I was looking for one among 11 crystals that contain cadmium with a band gap of 0.77 eV, to within 0.06 eV. Each candidate was calculated in turn in GPAW 26.7.0 with local orbitals using LDA. The structures were not relaxed in these runs, as that had already been done with PBEsol. I already had the mean atomic mass for all candidates:

| candidate | mean atomic mass (u) |
|---|---|
| Cd3N (P-6m2) | 87.8 |
| CdSn2Pb3Te4Se2 (Cmmm) | 136.6 |
| CdSiO3 (Cm) | 37.7 |
| CdSn2Pb3Te3Se3 (Amm2) | 132.6 |
| Cs2Cd2Br3Cl3 (R-3m) | 83.7 |
| MgBeCd2Se4 (Pmm2) | 71.8 |
| CdSn2Pb3Se6 (Cmmm) | 120.4 |
| Cd2SiGeO6 (R3) | 42.2 |
| MgCdSeS (R3m) | 61.9 |
| ZnCdSe2 (P3m1) | 83.9 |
| BeCd2HgSe4 (Pmm2) | 93.8 |

In earlier results for crystals that contain cadmium, the band gap was mostly smaller when the mean atomic mass was higher, which I used to pick the next candidate.

The search began with MgBeCd2Se4, for which I got 1.25 eV. Too high, so I moved to a higher mean atomic mass and tried Cd3N, whose mean atomic mass is 87.8 u. The result was 0.00 eV. A straight line through the last two results put the target at a mean atomic mass of about 77.9 u. Of the crystals left, Cs2Cd2Br3Cl3 came nearest (83.7 u), and it gave 0.77 eV. With this crystal inside the tolerance, the search was complete after three runs.